**Selection of a crystal by volume per atom from crystals of space group P3m1**

The aim was to find which of 10 crystals of space group P3m1 had a volume per atom of 30.02 Å³, within 0.70 Å³. The volume per atom was calculated with SevenNet-0 in SevenNet 0.13.0, one candidate at a time. For all candidates, the mean atomic mass had been known in advance:

```
candidate     mean atomic mass (u)
Co3Pt2Si3Ge2                    80
GaBPN                           31
Al3CoNiRh                       50
Ga3SbAsP                        73
Pb6TeSe5                       147
GaInSbAs                        95
Zn2CdSeS2                       64
MnCd2NiS4                       58
MgCd2CoO4                       47
Zn3BeTe4                        89
```

For crystals of space group P3m1, earlier results showed that the volume per atom was mostly larger where the mean atomic mass was higher. The search made use of this.

1. The search started with Al3CoNiRh, for which the result was 12.49 Å³.
2. The result fell short of the target, and Zn3BeTe4, whose mean atomic mass was 89 u, was chosen for its higher mean atomic mass. It gave 27.84 Å³.
3. A linear estimate from the last two results placed the target near a mean atomic mass of 95 u. The closest remaining candidate was GaInSbAs, at 95 u, which gave 29.83 Å³.

With this result, the crystal that had been sought was found after three runs.